**Pressure as a handle on the lattice parameter c of WSnO5 (Pmn2_1)**

For WSnO5 (Pmn2_1), we want the pressure that gives a lattice parameter c of 13.274 Å within 0.010 Å. Calculations with r2SCAN in VASP settle this. Only the settings 0, 3, 6 and 9 GPa are available for runs.

Our first run is at 0 GPa. It yields 13.377 Å. So far the result is too high, and pressure usually shortens the lattice parameters. That points to 6 GPa as the next setting. It gives 13.184 Å.

A straight line through the last two runs reaches the target at about 3.2 GPa. The nearest available setting is 3 GPa, which gives 13.275 Å. That is close enough to the target of 13.274 Å, and the search stops.

The following table gives each of these runs in turn, from first to last.

```
pressure (GPa)   c (Å)
0               13.377
6               13.184
3               13.275
```